# Which of the crystals of four elements has the mean nearest-neighbour distance we want?

There are 14 crystals of four elements to choose from, and the target is a mean nearest-neighbour distance of 2.697 Å, within 0.040 Å. Each candidate gets its own PET-OMAD-S calculation in UPET 0.3.1.

Already on hand for all candidates is the mean atomic mass, given below.

| candidate | mean atomic mass (u) |
|---|---|
| MgPbTeSe (R3m) | 109.52 |
| GaB3P2N2 (P3m1) | 24.01 |
| ZrHf2SiO8 (Cm) | 50.36 |
| Cs2InBiCl6 (P4/mmm) | 80.23 |
| AlGa3As3P (Amm2) | 61.49 |
| IrWMoO9 (P4mm) | 51.33 |
| NaInPtPb (F-43m) | 135.02 |
| Sn4TeSeS2 (Pm) | 93.19 |
| MgPb2SeS2 (I4/mmm) | 96.97 |
| HfTi2WSi4 (Pm) | 71.30 |
| Ga2Tl2Te3Se (Pma2) | 126.25 |
| Al7SbAs5P (R3m) | 51.16 |
| Li2PdP2O7 (Imma) | 24.52 |
| ZnSiAsP (I2_12_12_1) | 49.84 |

Earlier results for crystals of four elements show that those with a higher mean atomic mass mostly have a larger mean nearest-neighbour distance as well, which helps guide the choice. The search starts with Li2PdP2O7, which gives 1.646 Å. To bring the value up, a crystal with a higher mean atomic mass is chosen: MgPbTeSe, at 109.52 u. It gives 2.908 Å. Going by a straight line through the last two results, the target should sit at a mean atomic mass of about 95.31 u. Next comes MgPb2SeS2 (96.97 u), giving 2.721 Å. This is the crystal the search was looking for, found after three runs.